The aim is to find the pressure at which the lattice parameter a of Ba2ZrTiO6 (P4/mmm) reaches 4.043 Å, to within 0.004 Å. This is answered with PET-MAD-S 1.6 calculations in UPET 0.3.1. Runs may be carried out at 0, 2.5, 5 and 10 GPa, and at no other settings.

At 0 GPa, the starting point, the result is 4.116 Å. The value so far is too high. Since pressure usually shortens the lattice parameters, the next setting lies on the side this indicates, and 2.5 GPa gives 4.095 Å. A straight line through the last two runs reaches the target at about 8.7 GPa. The nearest available setting is 10 GPa, which gives 4.041 Å. With this the target of 4.043 Å is met to within tolerance, and no further runs are needed.